## Finding the biaxial strain in the (0001) plane at which Ni3IrSi8 (R-3m) reaches the wanted density

At which biaxial strain in the (0001) plane does the density of Ni3IrSi8 (R-3m) come to 6.01 g/cm³, within 0.02 g/cm³? We answer this with PBE calculations in VASP 6.6.1. Calculations can be run at -2.4, -1.2, 0, +1.2 and +2.4 % and at no other settings.

Run 1 at 0 % gives 5.86 g/cm³. So far the result is too low, and stretching a crystal usually lowers its density. The search therefore moves to -1.2 %, giving 5.94 g/cm³.

The last two runs, joined by a straight line, point to about -2.2 %. The nearest setting available is -2.4 %, which gives 6.01 g/cm³. That lies within tolerance of the target of 6.01 g/cm³. The search ends after three runs.